## Finding the share of Hf replaced by Zr that gives Hf4NbC3N2 (Imm2) a target maximum zone-centre vibration frequency

The aim of this search is to find the share of Hf replaced by Zr at which the maximum zone-centre vibration frequency of Hf4NbC3N2 (Imm2) reaches 612.54 cm⁻¹, within 2.00 cm⁻¹. The question is answered with PET-MAD-S 1.6 calculations in UPET 0.3.1. It should be kept in mind that the runs are restricted to the settings 25, 50, 75 and 100 %.

The search begins at 100 %, where the result is 584.81 cm⁻¹.
With the first run at an extreme setting and its value too low, all remaining choices lay on one side. Of these, 75 % was taken next. Its result was 589.48 cm⁻¹.
This moved towards the target without reaching it. Continuing in the same direction, a run at 50 % gives 606.83 cm⁻¹.
The change was in the right direction, though too small, and the setting is therefore taken further, to 25 %. The result is 616.48 cm⁻¹.
Since the target of 612.54 cm⁻¹ falls between the results for 25 % and 50 %, and these are neighbouring settings, no setting in between is available to try. Neither result is within the tolerance, so the search stops here. The better of the two is 25 %, with 616.48 cm⁻¹, and interpolating linearly gives about 35 % as the point where the target would be met.